**Reaching a chosen volume per atom in LuFe6Si3Ge3 (P-6m2) by adjusting the strain along [0001] under uniaxial stress**

For LuFe6Si3Ge3 (P-6m2), the strain along [0001] under uniaxial stress giving a volume per atom of 12.859 Å³ within 0.009 Å³ is sought through PBEsol calculations in GPAW. We considered exclusively the values 0, +0.8, +1.6 and +2.4 %.

A first calculation at 0 % returns 12.670 Å³. The value so far is too low. Since stretching a crystal usually gives it more volume, the next run uses +1.6 % and gives 12.790 Å³. Following a straight line through the latest pair of runs points to roughly +2.52 %. The calculation at +2.4 % returns 12.856 Å³. Agreement with the target of 12.859 Å³ is within the tolerance, which concludes the search after three runs.